### Selection from crystals that contain strontium by density

To identify which of 9 crystals that contain strontium reaches a density of 5.496 g/cm³ within 0.100 g/cm³, the density is calculated candidate by candidate with vdW-DF-cx as implemented in SIESTA 5.4.2. The mean atomic mass is already known for each candidate and is listed in the following table.

| candidate | mean atomic mass (u) |
|---|---|
| SrZr2PbO6 (P4/mmm) | 57.33 |
| SrCaSn2O6 (P4/mmm) | 46.11 |
| Sr2TiNbO6 (P4/mmm) | 41.20 |
| BaSrTi2O6 (Amm2) | 41.67 |
| SrZrO3 (Imma) | 45.37 |
| SrBi2O6 (P-31m) | 66.84 |
| Sr2InCdHg4 (R-3m) | 150.60 |
| SrTi2PbO6 (P4/mmm) | 48.65 |
| SrHf2PbO6 (P4/mmm) | 74.78 |

Earlier results for crystals that contain strontium show that those with a higher mean atomic mass mostly have a higher density. This trend was used to guide the choice of candidates.

For SrBi2O6, the first crystal calculated, the density comes out as 6.677 g/cm³. To lower the result, a crystal with a lower mean atomic mass is selected: BaSrTi2O6 (41.67 u). Its calculation yields 5.603 g/cm³. The value is too high, and Sr2TiNbO6, having a lower mean atomic mass of 41.20 u, is therefore examined. It gives 5.474 g/cm³. The target of 5.496 g/cm³ is reached within the tolerance, and the search was completed after three runs with this crystal.